# Search over biaxial strain in the (110) plane for a target density in Ge3Pb (P-4m2)

The biaxial strain in the (110) plane is sought at which Ge3Pb (P-4m2) has a density of 6.61 g/cm³ (tolerance 0.01 g/cm³). Runs are done with PBEsol in Quantum ESPRESSO. No settings other than -1, -0.5, 0, +0.5 and +1 % can be run.

Starting at 0 %, the result is 6.54 g/cm³. The result so far is too low, and stretching a crystal usually lowers its density. On that basis the search continues with −0.5 %, which returns 6.58 g/cm³. Fitting a straight line to the last two results puts the target near −0.88 %. A run at −1 %, the nearest available setting, yields 6.61 g/cm³. That meets the target of 6.61 g/cm³ within the set tolerance, so no further runs are needed.